What pressure gives BaZrAl2O6 (R32) the volume per atom we are after

To find the pressure at which BaZrAl2O6 (R32) has a volume per atom of 10.90 Å³ (within 0.03 Å³), I did a series of PBE runs with Quantum ESPRESSO 7.5. I should mention that I'm limited to 0, 2, 4 and 6 GPa, and runs at any other setting aren't possible.

A first calculation at 0 GPa came out at 11.22 Å³. So far the value had come out too high. As pressure lowers the volume per atom, the sensible next step was 4 GPa, and that run gave 10.95 Å³. That was the right direction but not far enough. Continuing to 6 GPa gave 10.82 Å³. So the search ends without a match. The target, 10.90 Å³, falls between the results for the neighbouring settings 4 GPa and 6 GPa, and neither is within the tolerance. The closest result is 10.95 Å³, for 4 GPa. On a straight line between the two, the target would be met at about 4.8 GPa.

All the runs are set out below in chronological order.

```
pressure (GPa),volume per atom (Å³)
0,11.22
4,10.95
6,10.82
```